**Adjusting the pressure until GaInS2 (P-6m2) has the required change in volume per atom**

I looked for the pressure at which the change in volume per atom of GaInS2 (P-6m2) hits −1.118 % (tolerance 0.200 %), using LDA in SIESTA 5.4.2. Runs are only available at 0.5, 1, 1.5 and 2 GPa.

I started at 1 GPa and got −2.319 %.

That falls short, and the direction isn't clear from one run. At 1.5 GPa I get −3.320 %.

A linear estimate from the last two runs points to about 0.40 GPa, so I ran the nearest setting, 0.5 GPa: −1.220 %.

Close enough to −1.118 %, so that ends the search after three runs.